Our question concerns Sr5Bi3 (P6_3/mcm): which strain along [11-20] under uniaxial stress yields a mean nearest-neighbour distance of 3.354 Å within 0.003 Å? We proceed by running PBEsol calculations in VASP 6.6.1. Since calculations could be done at -0.75, 0, +0.75 and +1.5 % only, the question must be answered among these values.

We begin at +1.5 % and obtain 3.363 Å. With the value too high, the relevant fact is that stretching a crystal usually moves its atoms apart. Accordingly the next run uses +0.75 %, giving 3.362 Å.

The step helped but was too small, so we continue to -0.75 % and find 3.346 Å. From a straight line through the two latest points, the target should lie at roughly 0.00 %. A run at 0 %, the nearest setting to this, yields 3.360 Å. The results for the adjacent settings -0.75 % and 0 % straddle 3.354 Å, and neither is close enough. Of the two, 0 % is nearer, giving 3.360 Å. Drawing a straight line between the two results, one would expect to reach the target at about -0.32 %.